This page records a search for the strain along the line at right angles to a shortest lattice vector under uniaxial stress that brings the film height of AlCuTe2 (single layer) to 3.387 Å (tolerance 0.005 Å), using PBEsol as implemented in VASP. Only the following settings can be computed: 0, +1.5, +3 and +6 %.

Starting at +1.5 %, the calculation returns 3.408 Å. As the value exceeds the target and the direction is not yet known, the next run is placed at 0 %. It gives 3.430 Å. A linear estimate from the last two results places the target near +2.9 %, so the next run is made at +3 %, yielding 3.384 Å. The tolerance is satisfied with this run, which concludes the search after three runs.